Here we ask which of 12 crystals of space group Pmmm that contain silicon comes within 3 GPa of a bulk modulus of 143 GPa. Calculations with MACE-MPA-0 in MACE 0.3.16 are run for one candidate after another.

Here are the values of formation energy for the candidates, known from earlier calculations.

```
candidate	formation energy (eV/atom)
Co2PdRuSi8	-0.3770
HfSi2GeO8	-2.5950
Hf4Ti2SiGeO16	-3.1421
SiGeSn6O16	-1.8808
Co2PtRuSi8	-0.4292
HfTaSi2	-0.3078
Ti3VSi4	-0.4685
NiPd3Si8	-0.2152
CoNiSiGe	-0.1533
HfTiSiSnO8	-2.7157
ZrTaSiGe	-0.3160
CoPd3Si8	-0.2470
```

For crystals of space group Pmmm that contain silicon, earlier results point to an opposite trend: a higher formation energy mostly means a lower bulk modulus. That trend guides our choice.

1. Our first calculation is for HfTiSiSnO8, with a result of 211 GPa.
2. The value lies above the target, so we turn to HfTaSi2, whose formation energy of −0.3078 eV/atom is higher. It comes out at 144 GPa.

With that, this crystal meets the target of 143 GPa, and no further candidates need checking.